At which share of Ni replaced by Pt does the density of states near the Fermi level of Ta2Ni (I4/mcm) reach 0.806 states/eV per atom, within 0.005 states/eV per atom? I answer this question with calculations using vdW-DF-cx in VASP. The available data are limited to the settings 0, 25, 50, 75 and 100 %.

The first run, at 100 %, gives 0.752 states/eV per atom. I began at one end of the range of settings, and the result there was too low. All remaining candidates lie on the opposite side, so the second run uses 75 %. It gives 0.789 states/eV per atom. The last step went in the right direction but not far enough, so I moved further, to 50 %. This gives 0.815 states/eV per atom. The closest I can get is 50 %, which gives 0.815 states/eV per atom. The target of 0.806 states/eV per atom lies between the results for 50 % and 75 %, neighbouring settings with no other available setting between them, and neither is within the tolerance. Joining the two results by a straight line, I find the target at about 59 %.